Target: a formation energy of −1.11 eV/atom, within 0.05 eV/atom, among 14 crystals that contain hafnium. Candidates are calculated one at a time with PET-OMAD-S in UPET.

The mean nearest-neighbour distance of each candidate is known from earlier calculations:

| candidate | structure | mean nearest-neighbour distance (Å) |
|---|---|---|
| Zr5HfAl2N2 | Amm2 | 2.37 |
| HfSiGe3SnN8 | Pm | 1.85 |
| HfPt3Si4 | Pm | 2.48 |
| Hf3Be | P6_3/mmc | 2.88 |
| HfNb4N5 | I4/m | 2.17 |
| HfPdSiP | P4/nmm | 2.59 |
| Zr2Hf2Ti3N7 | R3m | 2.18 |
| HfTaSiGe | Pmmm | 2.63 |
| HfTaSi4 | F222 | 2.58 |
| HfSi | NiAs type | 2.70 |
| HfMo2N3 | P-3m1 | 2.17 |
| HfNb7N8 | Cmmm | 2.17 |
| HfTi5C3N3 | Cm | 2.11 |
| CaHfAg2Sn4 | P4/mmm | 3.07 |

For crystals that contain hafnium, earlier results indicate that mean nearest-neighbour distances and formation energies mostly rise together. Candidates are chosen accordingly.

1. Candidate 1, HfPt3Si4: formation energy −0.63 eV/atom.
2. A candidate with a smaller mean nearest-neighbour distance should bring the value down. The next one is Zr2Hf2Ti3N7, whose mean nearest-neighbour distance is 2.18 Å, and it gives −1.93 eV/atom.
3. From a straight line through the last two points, the target corresponds to a mean nearest-neighbour distance of about 2.37 Å. Zr5HfAl2N2, at 2.37 Å, comes nearest among those left and yields −1.08 eV/atom.

This is the crystal that was sought. The search ends.